## A crystal of required change in volume per atom, sought among barium-doped crystals

The task is to find, among 12 barium-doped crystals, one with a change in volume per atom of 0.83 % to within 0.20 %. Candidates are calculated one by one with PBEsol in VASP 6.6.1. The distance to the site's neighbours of each candidate is known from earlier calculations and is listed below.

```
candidate	crystal structure	defect	mean distance to neighbours (Å)
SrPt2	cubic Laves	Ba-doped, cell of 24 atoms	3.2816
LaRu3Si2	P6/mmm	Ba-doped, cell of 36 atoms	3.4165
YSc3InN5	I4mm	Ba-doped, cell of 50 atoms	2.5368
K3Au3Sb2	R-3m	Ba-doped, cell of 32 atoms	3.6405
LaRh2B2C	I4/mmm	Ba-doped, cell of 30 atoms	2.8269
KBrO4	I4_1/a	Ba-doped, cell of 24 atoms	2.7759
CsKSI3Br3	R3m	Ba-doped, cell of 36 atoms	3.6482
KLaSiS4	P2_1/m	Ba-doped, cell of 28 atoms	3.1207
RbMo3Te3	P6_3/m	Ba-doped, cell of 28 atoms	3.6202
SrPtSi	P2_13	Ba-doped, cell of 24 atoms	3.6521
SrZrB4C4	P4/m	Ba-doped, cell of 40 atoms	2.7837
CsKH2F4	I422	Ba-doped, cell of 32 atoms	2.7040
```

Among barium-doped crystals, a larger distance to the site's neighbours has mostly gone with a smaller change in volume per atom in earlier results, and the choice is guided by this.

For Ba-doped LaRh2B2C, the first candidate, the change in volume per atom comes out at 1.06 %. The result exceeds the target. The next candidate is therefore Ba-doped KLaSiS4, whose distance to the site's neighbours is larger at 3.1207 Å, and it yields 1.06 %. With the result above the target, Ba-doped SrPt2 follows, having a distance to the site's neighbours of 3.2816 Å, which is larger. Its result is 0.74 %. As the value meets the target of 0.83 % within the tolerance, the search ends with this crystal.